Among 11 crystals that contain magnesium, we calculate the electronic permittivity of one candidate at a time with PBEsol in VASP 6.6.1, looking for one within 0.2 of 4.8.

From previous calculations, the candidates have these values of band gap:

```
candidate,band gap (eV)
Mg3ZnO4 (Pmm2),1.79
Mg2GeO4 (I-42d),3.26
Mg4TiSiO8 (F-43m),4.65
SrMg2As2 (P-3m1),1.23
BaCaMgTeO6 (F-43m),2.40
MgZn2Te2Se (I-4m2),1.35
MgBeC4 (Cmmm),1.84
Mg4ZrSnO8 (P2/m),3.49
MgZn2BeTe4 (P3m1),1.64
K2BaMgP2O8 (P-3m1),5.41
Mg2AlAgSe4 (I-42m),1.74
```

Earlier results for crystals that contain magnesium offer a useful guide: those with a larger band gap mostly have a lower electronic permittivity.

First up is Mg2AlAgSe4, and its electronic permittivity is 5.8. That is too high, so the next pick has a larger band gap: BaCaMgTeO6, at 2.40 eV. It gives 3.9. Drawing a straight line through the last two points suggests a band gap of roughly 2.09 eV. The nearest remaining candidate is MgBeC4 (1.84 eV), which gives 5.3. Here the search runs out of options. The results and the rule behind the search agree that the band gap should lie between 1.84 eV and 2.40 eV, and no candidate we have not yet tried comes within those bounds. For comparison, MgBeC4 got closest, at 5.3.